# Results of the effective hole mass search over crystals that contain calcium

Which of the 16 crystals that contain calcium has an effective hole mass of 0.840 mₑ, give or take 0.050 mₑ? I checked one candidate at a time with PBE calculations in VASP 6.6.1.

Earlier calculations already give the minimum direct gap of every candidate, listed below.

| candidate | minimum direct gap (eV) |
|---|---|
| BaCaTi2O6 (Imm2) | 2.5 |
| Ba3CaH8 (Pm-3m) | 0.6 |
| CaZnSe2 (P3m1) | 1.3 |
| Ca4Sb2O (I4/mmm) | 1.2 |
| Ca2HfO4 (Pbam) | 3.9 |
| CaMg2N2 (P-3m1) | 2.0 |
| Ca6SbPCl6 (P4/mmm) | 1.8 |
| CaZnCdS3 (P3m1) | 1.5 |
| NaCaLaI6 (P312) | 2.8 |
| BaCaRe2H18 (P-3m1) | 3.6 |
| Ca2Mg4Bi3Sb (Cm) | 0.7 |
| CaHfAl2O6 (Imm2) | 4.2 |
| Ca3Sc2N4 (C2/c) | 2.4 |
| Ca2TaBiO6 (I4/m) | 2.5 |
| CaO (rock salt) | 4.0 |
| Sr3CaNb2O9 (P-3m1) | 3.0 |

For crystals that contain calcium, previous results suggest that the minimum direct gap and the effective hole mass mostly rise together. Candidates with a larger minimum direct gap should therefore have a larger effective hole mass, and I chose on that basis.

Ca2TaBiO6 came first and gave 0.488 mₑ. The value was below the target. Going to a larger minimum direct gap meant BaCaRe2H18, at 3.6 eV, which gave 0.662 mₑ. Since the result was too low, I moved to a crystal with a larger minimum direct gap, CaO (4.0 eV), and got 0.848 mₑ. That matches the target of 0.840 mₑ, so the search among the crystals ended here after three runs.